Which share of Li replaced by Ag puts the lattice parameter a of Li2PdH2 (I4/mmm) at 4.64 Å, allowing 0.02 Å either way? Runs with PET-MAD-S 1.6 in UPET provide the answer. The calculations could be run only at 0, 25, 50, 75 and 100 %.

We start at 50 %. The result is 4.46 Å. So far the value is too low. To learn which way to move, we also run at 25 %. That gives 4.38 Å. That step moved away from the target. The next run goes to the other side, at 75 %. The result is 4.53 Å. Right direction, not far enough. The search continues at 100 %, which yields 4.65 Å. That is within the tolerance, so the search ends here.